I search 10 crystals of space group I-4 that contain oxygen for a shear modulus of 20 GPa, allowing 3 GPa. One candidate at a time, I compute the shear modulus with SevenNet-0 in SevenNet.

Here is the formation energy of each candidate as known from earlier calculations.

```
candidate  formation energy (eV/atom)
Zn4SiSnO8                     −1.7234
Zr2TiSiO8                     −3.1353
HfSi2SnO8                     −2.5991
SiGeSn2O8                     −1.8119
K2BaGeO4                      −2.0034
ZrHfGe2O8                     −2.5902
Cd4SiGeO8                     −1.6205
Zn4SiGeO8                     −1.8225
HfZn4SiO8                     −2.1002
ZnAgSbO4                      −1.0251
```

In earlier results for crystals of space group I-4 that contain oxygen, the shear modulus is mostly lower when the formation energy is higher. This tells me which candidate to try.

I start with Zn4SiSnO8, whose shear modulus comes out as 31 GPa. The result is above the target. Next I try Cd4SiGeO8, whose formation energy is higher (−1.6205 eV/atom), and obtain 22 GPa. That matches the target of 20 GPa within the tolerance, so I stop here.